To identify which of 14 crystals that contain arsenic has a volume per atom of 23.9 Å³ within 0.3 Å³, we calculate the candidates one at a time with PET-MAD-S 1.6 in UPET. For every candidate, the mean atomic mass is already known and appears in the following table.

| candidate | structure | mean atomic mass (u) |
|---|---|---|
| Zr2As3Se | P4mm | 81 |
| Al2InSb2As | P3m1 | 81 |
| Ga4AsP3 | P-4m2 | 56 |
| Zn6Sb3As | R-3m | 83 |
| ZnBePb2As4 | P1 | 99 |
| Ga2In4As3N3 | Cm | 72 |
| In6As5P | Cm | 91 |
| Al2In3As2P3 | Imm2 | 64 |
| AlGaBAs3 | P3m1 | 55 |
| Ga4As2PN | Pm | 59 |
| Ga5In2As7 | Cm | 79 |
| Al2Ga2InAs5 | R3m | 68 |
| Al3In2As3P2 | Imm2 | 60 |
| Al3Ga4Sb3As4 | R3m | 73 |

Earlier results for crystals that contain arsenic show that those with a higher mean atomic mass mostly have a larger volume per atom, and this trend guides the choice among the candidates.

The search begins with Ga4As2PN, which yields 19.0 Å³. Since the result is too low, the next candidate has a higher mean atomic mass. For Ga5In2As7 (79 u), we obtain 24.3 Å³. To bring the value down, we select Al3Ga4Sb3As4, whose mean atomic mass of 73 u is lower, and obtain 25.5 Å³. Here Al3Ga4Sb3As4 breaks the expected trend, ending further from the target, and mean atomic mass therefore cannot decide alone. The search continues. Since the result is too high, the next candidate has a lower mean atomic mass. For Al2Ga2InAs5 (68 u), we obtain 23.9 Å³. Al2Ga2InAs5 meets the target with 23.9 Å³, after four runs.